At what pressure does the density of HfTa2SiC2 (P-3m1) come to 12.627 g/cm³, within 0.030 g/cm³? This is settled by calculations with Quantum ESPRESSO 7.5 using PBEsol. Calculations are available only at 0, 2.5, 5 and 10 GPa, so the answer has to be drawn from these settings.

A calculation at 10 GPa provides the starting value of 12.887 g/cm³.

The result so far was too high, and since pressure raises the density, the next run used 5 GPa, which gave 12.636 g/cm³. This value is within the tolerance of the target, so no further runs were needed, and the search was complete after two runs.